**Carbon vacancies screened for a given defect formation energy**

We searched 9 carbon vacancies for one with a defect formation energy of 3.5 eV, within 0.1 eV, calculating the defect formation energy of each candidate in turn with PBEsol in GPAW.

For each candidate, the maximum shift of a host atom was available from previous calculations. These values are listed here.

| candidate | crystal structure | defect | max. shift of a host atom (Å) |
|---|---|---|---|
| MoSiC2 | P-4m2 | C vacancy, cell of 31 atoms | 0.3 |
| Si2GeSnC4 | Pm | C vacancy (next to 1 Ge, 1 Si and 2 Sn), cell of 31 atoms | 0.2 |
| VSiC2 | P6_3mc | C vacancy (next to 3 Si and 1 V), cell of 31 atoms | 0.3 |
| Si3GeSn2C4 | R3m | C vacancy (site 2 of 4), cell of 29 atoms | 0.2 |
| TaSi3C4 | P3m1 | C vacancy (site 1 of 4), cell of 31 atoms | 0.2 |
| Si3C | P3m1 | C vacancy, cell of 35 atoms | 1.5 |
| Si3Ge2C | P3m1 | C vacancy, cell of 23 atoms | 1.3 |
| TiTa2C3 | Immm | C vacancy (site 2 of 2), cell of 29 atoms | 0.1 |
| SiC | R3m | C vacancy (site 3 of 5), cell of 39 atoms | 0.0 |

Previous results for carbon vacancies pointed to a lower defect formation energy in those with a larger maximum shift of a host atom, and this served as the guide for the search.

The C vacancy in TiTa2C3 was taken first, and its defect formation energy came out at 0.6 eV. That was too low, so a crystal with a smaller maximum shift of a host atom came next: the C vacancy in SiC, whose maximum shift of a host atom was 0.0 Å. It gave 3.5 eV. With this result close enough to 3.5 eV, the search among the crystals was complete.